To find the biaxial strain in the (10-10) plane that gives Na2HCl (R-3m) a maximum zone-centre phonon frequency without LO shift of 657.55 cm⁻¹ within 1.00 cm⁻¹, I ran a series of PBE calculations with VASP. I could run the calculations only at the following settings: -1, -0.5, 0, +0.5 and +1 %.

The first run, at 0 %, gave 649.95 cm⁻¹. Too low a value and no indication of direction led to a second run, at +1 %, which yielded 643.72 cm⁻¹. A linear estimate from the last two results puts the target near −1.22 %. I used the closest available setting, −1 %, which gave 660.85 cm⁻¹. From a straight line through the previous two runs, I estimated about −0.61 %. The nearest setting available was −0.5 %, where the value came out as 654.76 cm⁻¹. The search ended without a match. The target of 657.55 cm⁻¹ falls between the results for the neighbouring settings −1 % and −0.5 %, but both lie outside the tolerance. I report −0.5 % as the closest, at 654.76 cm⁻¹, and linear interpolation places the target near −0.73 %.